We search for the share of In replaced by Al at which the lattice parameter c of In4Sb2AsP (Pm) reaches 7.7355 Å within 0.0300 Å, computing each run with PBE+D3 in CP2K 2026.2. We restrict the calculations to the settings 0, 37.5, 62.5, 87.5 and 100 %, since the setup admits no others.

Starting at 37.5 %, we find 7.5242 Å.

Too low. A single run gives no direction, so we add a run at 87.5 %, which yields 7.2542 Å.

The last step goes the wrong way, so we move to 0 %, on the other side. It gives 7.7188 Å.

The result meets the target of 7.7355 Å within the tolerance, so the search stops here.